Here the aim is to find, among 15 crystals of space group P2/m, one with a density of 5.542 g/cm³, within 0.400 g/cm³. The calculations use PET-OMAD-S in UPET and cover one candidate at a time. The table below lists the mean atomic mass of each candidate. These values are already known.

```
candidate,mean atomic mass (u)
ZrTa7C8,91
ScTaMo2,104
TaNbO5,51
NbWMo2,117
Sc5GaN6,32
Ta2NbWO8,64
NaScZn4N4,39
HfTa2C3,96
Al2InNi,57
PtSnTe4,137
TaMo3N4,66
Si3C,24
PtSnSe4,105
PtSnS4,74
PtSnO4,63
```

The choice is guided by earlier results. For crystals of space group P2/m, those with a higher mean atomic mass mostly show a higher density. The search starts with ZrTa7C8. It gives 13.570 g/cm³. Since this is too high, Si3C is chosen next. Its mean atomic mass, 24 u, is lower. It gives 2.691 g/cm³. A straight line through the last two results puts the target at a mean atomic mass of about 42 u. Of the candidates left, NaScZn4N4 comes nearest, at 39 u. It gives 5.696 g/cm³. That matches the target. No further crystal needs to be checked.